A shear modulus of 49 GPa, within 3 GPa, is sought among 12 crystals that contain yttrium. Candidates are calculated one after another with PET-MAD-S 1.6+D3(BJ) in UPET 0.3.1. Earlier calculations give the formation energy of each candidate. The table below lists them.

```
candidate,structure,formation energy (eV/atom)
Y2Sc5N7,C2/m,-2.1963
YSc5InN7,Cm,-1.9222
YScGaN3,Pmmm,-1.4237
Y6AlGaN8,C2/m,-1.6746
Y2AlGa2InN6,P1,-1.1193
Y3Sc2InN6,Pm,-1.7778
YIn2N3,P-3m1,-0.7194
Y2Sc3Al2N7,R3m,-1.8762
YAlN2,R-3m,-1.5873
YGaIn2N4,Cm,-0.6221
YScN2,P-1,-2.1227
YScInN3,I4mm,-1.4269
```

Earlier results for crystals that contain yttrium suggest a rule. A higher formation energy mostly comes with a lower shear modulus. Candidates were chosen with this in mind. First, YAlN2 is tried. It gives a shear modulus of 114 GPa. The result is too high. The next crystal, YGaIn2N4, has a higher formation energy of -0.6221 eV/atom. It yields 48 GPa. The value for YGaIn2N4 is 48 GPa, which meets the target of 49 GPa. Two runs were needed.